The question here is which pressure gives ScInN2 (R-3m) a density of 6.73 g/cm³, within 0.01 g/cm³, and we settled it with PBEsol calculations in Quantum ESPRESSO 7.5. Calculations are available only at 0, 2, 4 and 8 GPa, so the answer is limited to these settings.

We started at 0 GPa, which gives 6.60 g/cm³.

Given that pressure raises the density, a value that is too low points toward 4 GPa, and the run there gave 6.73 g/cm³.

With 6.73 g/cm³ at 4 GPa, the target of 6.73 g/cm³ is met, and the search ends after two runs.